### Finding the pressure that gives TiSi2SnC2 (P3m1) a chosen density

For TiSi2SnC2 (P3m1), what pressure gives a density of 5.08 g/cm³ within 0.01 g/cm³? Calculations with PBEsol, done in VASP, will tell us. Runs were not possible at arbitrary settings. We could use 0, 2, 4 and 8 GPa and no others.

We begin at 0 GPa and obtain 4.83 g/cm³. The result so far is too low. Since pressure raises the density, the next setting should lie on the side that corrects this, so we ran 2 GPa, which gave 4.90 g/cm³.

The last two runs define a straight line, and it meets the target at about 7.1 GPa. Since 8 GPa is the nearest setting we can use, we run there and find 5.08 g/cm³. The value is within the tolerance, which completes the search after three runs.